**Which biaxial strain in the (001) plane brings TiSiC2 (Cm) to the desired mean nearest-neighbour distance**

The question was at which biaxial strain in the (001) plane the mean nearest-neighbour distance of TiSiC2 (Cm) comes to 1.9169 Å, within 0.0020 Å. I answered it by calculations with PET-OMat-S in UPET. Only the settings -2.4, -1.2, 0, +1.2 and +2.4 % can be run, and no values in between.

I began at 0 %, which gave 1.9346 Å.

It is known that stretching a crystal usually moves its atoms apart. As the value was too high, the next run used −1.2 %, and the result was 1.9249 Å.

A linear estimate based on the last two runs gives about −2.2 %, so I took the nearest available setting, −2.4 %. It gave 1.9155 Å.

With this result the target is met within the tolerance, after three runs.